### Setting the volume per atom of SiGe4Sn5 (Cm) by strain along [010] under uniaxial stress

This memo tracks a search on SiGe4Sn5 (Cm). The strain along [010] under uniaxial stress is varied until the volume per atom is 27.055 Å³ within 0.020 Å³. All runs use LDA in CP2K 2026.2. Runs are possible at 0, +1, +2 and +3 % only.

The first run is at 0 %. It gives 26.765 Å³.

Current result: too low. From physics, stretching a crystal usually gives it more volume. So the search moves to +2 %. Result: 27.055 Å³. That meets the target of 27.055 Å³ within the tolerance. No further runs are needed.